Screening crystals that contain arsenic by effective hole mass

Among 13 crystals that contain arsenic, one with an effective hole mass of 0.232 mₑ to within 0.010 mₑ is sought. Each candidate in turn is calculated with r2SCAN in the unnamed code. For each candidate the minimum direct gap is already known from earlier work of this kind and appears in the table that follows.

| candidate | minimum direct gap (eV) |
|---|---|
| AlGa5As2P4 (P3m1) | 1.320 |
| SrZn2AsP (P4mm) | 0.638 |
| ZnSnAsP (I2_12_12_1) | 0.754 |
| GaInAs2 (Pmn2_1) | 0.344 |
| Ga5SbAs4 (Imm2) | 0.517 |
| Al2SbAs (Pmn2_1) | 1.221 |
| ZnBiAsSe (R3m) | 0.562 |
| MgAl4As4Se (R3m) | 2.206 |
| MgGeAsP (I2_12_12_1) | 1.646 |
| GaIn2As2P (I-4m2) | 0.510 |
| KAsO2 (R-3m) | 1.972 |
| Al3Ga5As4P4 (Cm) | 1.908 |
| AlGa3Sb2As2 (Cmm2) | 0.500 |

Since earlier results for crystals that contain arsenic mostly pair a larger minimum direct gap with a larger effective hole mass, the candidates are chosen accordingly.

1. The calculation for the first candidate, MgGeAsP, yields 0.259 mₑ.
2. Since the value is too high, AlGa5As2P4 is chosen next for its smaller minimum direct gap of 1.320 eV. It yields 0.229 mₑ.

The result agrees with 0.232 mₑ within the tolerance, which identifies this crystal as the one sought.